Search over share of S replaced by O for a target lattice parameter c of NaBiS2 (I4_1/amd)

Calculations with PBE in SIESTA are used to find the share of S replaced by O at which the lattice parameter c of NaBiS2 (I4_1/amd) comes to 11.1453 Å, within 0.1000 Å. For this question, results can be obtained at 0, 25, 50 and 100 % only.

A first run was made at 0 %, giving 11.8733 Å. The first run used an extreme setting and gave too high a value. The search can therefore proceed in one direction only, and 25 % is selected next. The result is 11.4479 Å. The linear estimate based on the last two runs is about 43 %. Since 50 % is the nearest available setting, it was chosen, giving 10.7533 Å. Neither 25 % nor 50 % gives a result within the tolerance, although the target of 11.1453 Å lies between their results and no setting exists between them. The setting 25 % comes closest, with 11.4479 Å. A linear estimate puts the target at about 36 %.